### Adjusting strain along [100] under uniaxial stress to reach a chosen transverse strain in Si3Ge (Cm)

Goal: a transverse strain of −0.184 % (within 0.040 %) for Si3Ge (Cm), to be reached by adjusting the strain along [100] under uniaxial stress. All runs used MACE-MPA-0 in MACE. The runs were limited to -1.5, -0.75, +0.75 and +1.5 %. No other settings were possible.

The series began at −0.75 %, with a result of 0.190 %.

So far the result was too high. It is known that a crystal that is stretched in one direction usually shrinks across it. On that basis +1.5 % was chosen next. It gave −0.368 %.

The last two results, joined by a straight line, put the target near +0.76 %. The next run was at +0.75 %, the closest available, and gave −0.186 %.

The result lay within the tolerance, so the search stopped there.